The question here is at which strain along [1-100] under uniaxial stress the volume per atom of MoC (WC type) reaches 10.51 Å³, within 0.01 Å³. We answer it with calculations using BEEF-vdW in VASP. Calculations are available only at the following settings: -2, -1, 0, +1 and +2 %.

A first calculation at 0 % yields 10.44 Å³. At this point the result is too low. It is known that stretching a crystal usually gives it more volume. The search therefore continues with +1 %, and the value becomes 10.51 Å³. This is within the tolerance, so the search stops here.